Candidates are taken from 12 crystals of space group C2 that contain phosphorus and calculated one by one with UPET 0.3.1 at the PET-MAD-S 1.6 level, until one has a Young's modulus within 7.00 GPa of 70.69 GPa.

Values of the formation energy, known from earlier calculations, are:

```
candidate      formation energy (eV/atom)
In5As2P3                            -0.38
Zn2Cu2SiSn3P8                       -0.17
Cd2Sn2Sb3P                          -0.10
Ga2In4Sb3P3                         -0.28
TaNb3P4                             -1.08
Al6Sb2AsP3                          -0.49
Nb4P4SeS3                           -0.93
Ta2Nb2PN3                           -0.99
Ta4As3P                             -0.72
Nb4AsP3                             -1.02
Si3Ge3P8                             0.11
Ta3NbAs3P                           -0.75
```

Earlier results for crystals of space group C2 that contain phosphorus show that those with a higher formation energy mostly have a lower Young's modulus. This guides the choice of candidates. The first candidate is Al6Sb2AsP3. Its Young's modulus is 95.35 GPa. Too high. Next candidate with a higher formation energy: In5As2P3 (-0.38 eV/atom), result 71.69 GPa. This is the crystal being searched for, and the search ends.